**Setting the density of Sr3Ta2O8 (R-3m) by way of the strain along [1-100] under uniaxial stress**

The aim is to find the strain along [1-100] under uniaxial stress at which Sr3Ta2O8 (R-3m) has a density of 6.079 g/cm³, to within 0.006 g/cm³. The runs use r2SCAN in VASP. The choice is limited to -2, -1, 0, +1 and +2 %. Settings in between can't be run.

The first run, at +1 %, gives 6.048 g/cm³. So far the result is too low. We know that stretching a crystal usually lowers its density. That points to 0 %, which gives 6.078 g/cm³. This meets the target, and we stop.